**Finding a chosen substitution energy among point defects in crystals that contain aluminium**

The target is a substitution energy of 3.552 eV, within 0.200 eV. There are 13 point defects in crystals that contain aluminium to choose from. Candidates are calculated one by one, using r2SCAN in the unnamed plane-wave code. We start from known values. Earlier calculations give the distance to the site's neighbours of all candidates, listed here.

\begin{tabular}{lrrr}
\hline
candidate & crystal structure & defect & mean distance to neighbours (Å) \\
\hline
Zr3AlIn2 & P4/mmm & Zn-doped, cell of 24 atoms & 3.0055 \\
AlGa2SbAs2 & P3m1 & Sn-doped, cell of 24 atoms & 2.7299 \\
TaNbAl6 & Cmmm & Hf-doped, −0.75\% biaxial strain in the (010) plane, cell of 32 atoms & 2.8261 \\
AlGa3In2N6 & P3m1 & C-doped, cell of 48 atoms & 1.9898 \\
VAlFe2 & Heusler & Zn-doped, cell of 32 atoms & 2.4964 \\
YAl2 & cubic Laves & Zr-doped, cell of 24 atoms & 3.2443 \\
ScAlIn2N4 & P2/m & Cd-doped, −1\% biaxial strain in the (001) plane, cell of 32 atoms & 2.3207 \\
SrAlGaS4 & P4/nbm & Hg-doped, cell of 28 atoms & 2.5010 \\
TiAl & C2/m & Nb-doped, cell of 36 atoms & 2.8591 \\
Y3AlN4 & R-3m & C-doped, cell of 32 atoms & 2.4444 \\
Al2InSb3 & Cm & Mg-doped, cell of 24 atoms & 2.7763 \\
AlGaBi2 & Cm & As-doped, cell of 24 atoms & 2.5357 \\
MnAlGe & P4/nmm & In-doped, cell of 24 atoms & 2.7207 \\
\hline
\end{tabular}

For point defects in crystals that contain aluminium, earlier results link two properties. When the distance to the site's neighbours is larger, the substitution energy is mostly lower. The search follows this trend.

The first candidate is Zr-doped YAl2. Its substitution energy comes out at 0.214 eV.

The value falls short. So the search moves to a smaller distance to the site's neighbours. Next is As-doped AlGaBi2, with 2.5357 Å. It yields -0.821 eV.

As-doped AlGaBi2 shows the limits of the guide. Its result is further from the target. The distance to the site's neighbours does not explain everything. The search goes on. Since the target is undershot, the next candidate is C-doped AlGa3In2N6, whose distance to the site's neighbours is smaller at 1.9898 Å, and it returns 3.462 eV.

The value lies within the tolerance. The crystal we wanted has been found.